Which of 10 crystals of space group Pmmm that contain tin has a lattice parameter a of 3.9631 Å within 0.0400 Å? Lattice parameter a is calculated one candidate at a time with r2SCAN in the unnamed plane-wave code. The candidates with their known mean atomic mass:

| candidate | mean atomic mass (u) |
|---|---|
| ZrHfSn2O8 | 52.9 |
| GeSnO4 | 42.6 |
| CuPd2Sn | 98.8 |
| AlCuSnAs2 | 71.8 |
| BaSrZrSnO6 | 53.1 |
| Ni5Cu4Pd3Sn4 | 83.9 |
| NiCu2Pd3Sn2 | 92.8 |
| SiGe2SnO8 | 35.0 |
| SnPb3Se2S2 | 120.3 |
| TiSnO4 | 38.4 |

For crystals of space group Pmmm that contain tin, earlier results link a higher mean atomic mass mostly to a larger lattice parameter a. The choice of candidates follows this. Candidate 1 is TiSnO4, with a lattice parameter a of 3.0762 Å. Since the result falls short, the next pick has a higher mean atomic mass: NiCu2Pd3Sn2 at 92.8 u, yielding 3.9449 Å. Match found after two runs: this crystal meets 3.9631 Å within tolerance.